# Finding the strain along [0001] under uniaxial stress at which HfCuN2 (P3m1) reaches a target Fermi velocity

The goal is a Fermi velocity of 2.66 ×10⁵ m/s for HfCuN2 (P3m1), within 0.01 ×10⁵ m/s, by adjusting the strain along [0001] under uniaxial stress. The runs below were done with rSCAN in Quantum ESPRESSO. Before these calculations, the structures had been relaxed with a different method, PBE. Of all the settings one might want, only -4.5, -3, -1.5 and 0 % can actually be computed.

The first run, at 0 %, gives 2.60 ×10⁵ m/s. At an end of the range, the first value was too low. There is nothing further out to try, so the search steps inward to -3 %, where the value is 2.66 ×10⁵ m/s. That counts as a match for the target, and the search is finished after two runs.